The question is which of 15 mercury-doped crystals has a substitution energy of 0.70 eV, within 0.10 eV. The substitution energy is calculated for one candidate at a time with r2SCAN in the unnamed plane-wave code. For each candidate, the distance to the site's neighbours has already been calculated. The values are as follows.

| candidate | crystal structure | defect | mean distance to neighbours (Å) |
|---|---|---|---|
| Ba3Zn2Au2P4 | P-3m1 | Hg-doped, cell of 44 atoms | 2.678 |
| CdTe | P3_121 | Hg-doped, cell of 24 atoms | 2.884 |
| AuPt | WC type | Hg-doped, cell of 36 atoms | 2.863 |
| InN | wurtzite | Hg-doped, cell of 36 atoms | 2.288 |
| GaInSb2 | Cm | Hg-doped, cell of 24 atoms | 2.778 |
| GaInCuAgSe4 | I-4 | Hg-doped, cell of 32 atoms | 2.665 |
| TaAlCo2 | Heusler | Hg-doped, cell of 32 atoms | 2.660 |
| Ga3AlAs4 | Pm-3m | Hg-doped, cell of 32 atoms | 2.798 |
| Al6InSb7 | R3m | Hg-doped, cell of 56 atoms | 2.774 |
| La2MgZn3Al4 | P-4m2 | Hg-doped, cell of 30 atoms | 2.681 |
| ZnCN2 | I-42d | Hg-doped, cell of 48 atoms | 2.269 |
| VGaC2 | P3m1 | Hg-doped, cell of 32 atoms | 2.565 |
| AlGa2N3 | P6_3mc | Hg-doped, cell of 36 atoms | 2.215 |
| CaCuP | P6_3/mmc | Hg-doped, cell of 24 atoms | 2.493 |
| AlGaIn2Sb3As | Cm | Hg-doped, cell of 32 atoms | 2.739 |

Among mercury-doped crystals, earlier results indicate that a larger distance to the site's neighbours mostly goes with a lower substitution energy. The search uses this as a guide.

For Hg-doped CaCuP, the first candidate, the result is 1.64 eV. This is above the target, so a crystal with a larger distance to the site's neighbours is taken next. The choice is Hg-doped TaAlCo2, whose distance to the site's neighbours is 2.660 Å, and it gives 2.63 eV. Against the expected tendency, Hg-doped TaAlCo2 takes the result further from the target. The distance to the site's neighbours evidently does not determine the outcome alone, and the search goes on. As the value is too high, a candidate with a larger distance to the site's neighbours is selected, namely Hg-doped CdTe, with 2.884 Å. Its result is 0.74 eV. This satisfies the tolerance, so the crystal is the one sought. The search required three runs in total.